Setting biaxial strain in the (0001) plane so that ScInN2 (R-3m) has the wanted density

We look for the biaxial strain in the (0001) plane that brings the density of ScInN2 (R-3m) to 6.733 g/cm³, within 0.020 g/cm³, calculating each setting with PET-OMAD-S in UPET 0.3.1. The settings available for the runs are -2, -1, 0, +1 and +2 %, and no others.

Run one is at 0 %. It gives 6.585 g/cm³. The current value is too low. From physics, stretching a crystal usually lowers its density. That points us to -1 %, and the run gives 6.680 g/cm³.

Following a straight line through the two latest results, the target should lie near -1.6 %. The run at -2 %, the nearest setting, gives 6.774 g/cm³. No setting meets the tolerance. The target 6.733 g/cm³ falls between -2 % and -1 %, two neighbouring settings, and the closer of the two is -2 % at 6.774 g/cm³. Interpolating linearly between them gives about -1.6 %.